A search over biaxial strain in the (0001) plane for a target volume per atom of ZnSnN2 (R3m)

We determine the biaxial strain in the (0001) plane for which the volume per atom of ZnSnN2 (R3m) equals 13.445 Å³ within 0.040 Å³, and we do so by running LDA calculations in CP2K. We can only run the calculations at -2, -1, 0, +1 and +2 %.

We start at 0 % and obtain 13.092 Å³. So far the result is too low. We know that stretching a crystal usually gives it more volume. This points to +2 %, which yields 13.460 Å³. This result, 13.460 Å³ at +2 %, lies close enough to 13.445 Å³, and we stop after two runs. If we interpolate between the runs, we find that exactly 13.445 Å³ lies at about +1.92 %.